One at a time, 10 crystals that contain ruthenium are calculated with PBE in VASP 6.6.1 until one shows a volume per atom of 13.01 Å³, within 0.30 Å³.

The following table gives the known mean atomic mass of each candidate.

| candidate | structure | mean atomic mass (u) |
|---|---|---|
| RuGe | P6_3/mmc | 86.85 |
| Ta2NbRu3 | P4/mmm | 126.34 |
| RuMoSi2Ge2 | Amm2 | 66.41 |
| Al3NiRu2 | Pmmm | 56.96 |
| LaDyRu6BC3 | P-6m2 | 79.56 |
| Ti2IrRuO8 | Cmm2 | 43.08 |
| Ba2RuPbO6 | C2/m | 67.89 |
| Nd2Cr2RuGe5 | Ibam | 85.67 |
| RuO2 | rutile | 44.36 |
| FePt7Ru8Bi8 | Fm-3m | 162.58 |

The choice is guided by earlier results for crystals that contain ruthenium: in these, a higher mean atomic mass mostly comes with a larger volume per atom. First comes Nd2Cr2RuGe5, with a volume per atom of 18.57 Å³. That is too high, so a crystal with a lower mean atomic mass comes next: Ti2IrRuO8, whose mean atomic mass is 43.08 u. It gives 10.79 Å³. Taking a straight line through the last two results, a mean atomic mass of about 55.23 u should meet the target. This makes Al3NiRu2, at 56.96 u, the next choice, and it gives 13.09 Å³. Since this is within the tolerance of the target value, this crystal is the one that was looked for, found after three runs.